# Solution: choosing the biaxial strain in the (11-20) plane that gives CrAuTe2 (P-3m1) its wanted density

For CrAuTe2 (P-3m1), find the biaxial strain in the (11-20) plane at which the density comes to 8.89 g/cm³ within 0.01 g/cm³. Each run is a calculation with PET-OMat-S in UPET. Runs can be done only at -2, -1, 0, +1 and +2 %.

Starting at 0 %, the result is 8.83 g/cm³. So far the result is too low, and stretching a crystal usually lowers its density. This points to −2 % as the next setting. It gives 8.95 g/cm³. The straight line through the last two points meets the target near −1.0 %. Next, then, is −1 %, with 8.89 g/cm³. That result is close enough to the target of 8.89 g/cm³, and the search stops after three runs.